The aim here is to find the thickness of a film with (100) faces at which Ag2S3 (Fdd2) has an ionisation energy of 5.48 eV, within 0.01 eV, using r2SCAN calculations in the unnamed plane-wave code. Only the settings 6, 9, 12 and 15 Å are available for runs in this workflow.

Starting at 9 Å gives a value of 5.71 eV.
The result exceeds the target. To establish the direction, a further run is made at 6 Å, returning 5.76 eV.
The value has moved further from the target, so the search continues on the other side, at 12 Å. The result is 5.63 eV.
This moves towards the target without reaching it. Continuing in the same direction, 15 Å gives 5.48 eV.
This lies within the tolerance, so the search ends.